AlGa6Sb7 (Imm2): density against biaxial strain in the (001) plane

We look for the biaxial strain in the (001) plane at which AlGa6Sb7 (Imm2) has a density of 5.31 g/cm³. A deviation of up to 0.01 g/cm³ is accepted. Each run is a PBEsol calculation with VASP. Runs are only possible at -0.5, 0, +0.5 and +1 %.

The search begins at 0 %, with a result of 5.37 g/cm³.

The last result is too high. The relevant physics is that stretching a crystal usually lowers its density. +0.5 % lies on the side this suggests. Its result is 5.34 g/cm³.

From a linear estimate, the target lies at about +1.00 %. We pick +1 %, the nearest available setting, and get 5.31 g/cm³.

This matches 5.31 g/cm³ within the tolerance. No further runs are needed.